This memo tracks a search over 10 crystals that contain cadmium. Target longitudinal speed of sound: 3.1 km/s, within 0.1 km/s. Runs use PBE+D3(BJ) in SIESTA 5.4.2, one crystal at a time. Earlier runs already give the mean nearest-neighbour distance for all candidates. See the table.

\begin{tabular}{lrr}
\hline
candidate & structure & mean nearest-neighbour distance (Å) \\
\hline
Cs2CdCl2F2 & I4/mmm & 2.491 \\
CdSnO3 & R32 & 2.145 \\
ZnCdTe2 & P3m1 & 2.709 \\
Cd4S3O & P-43m & 2.358 \\
CdSe & P3\_221 & 2.648 \\
Cd2TeSe & P3m1 & 2.683 \\
CdSe & wurtzite & 2.665 \\
ZnCdHgSe3 & P3m1 & 2.581 \\
HgCdTe2 & P-4m2 & 2.810 \\
Mg3CdO4 & Pm-3m & 2.210 \\
\hline
\end{tabular}

Earlier results on crystals that contain cadmium are used here. In that group, the longitudinal speed of sound is mostly lower where the mean nearest-neighbour distance is larger. Run 1 is ZnCdHgSe3. The longitudinal speed of sound comes out at 3.4 km/s. Too high. We choose CdSe (wurtzite), with a larger mean nearest-neighbour distance of 2.665 Å. It gives 3.5 km/s. For CdSe (wurtzite) the result moved away from the target. The mean nearest-neighbour distance is a rough guide only. We continue. To lower the result, a candidate with a larger mean nearest-neighbour distance was selected, namely Cd2TeSe (2.683 Å). It gave 3.3 km/s. Above target. Next candidate: ZnCdTe2, whose mean nearest-neighbour distance is larger at 2.709 Å. Result: 3.5 km/s. The run on ZnCdTe2 did not follow the mean nearest-neighbour distance trend. The result moved away from the target. The search goes on. To bring the value down, we take HgCdTe2, a crystal with a larger mean nearest-neighbour distance of 2.810 Å. The result is 3.1 km/s. This crystal fits the target 3.1 km/s. The search ends here, after five runs.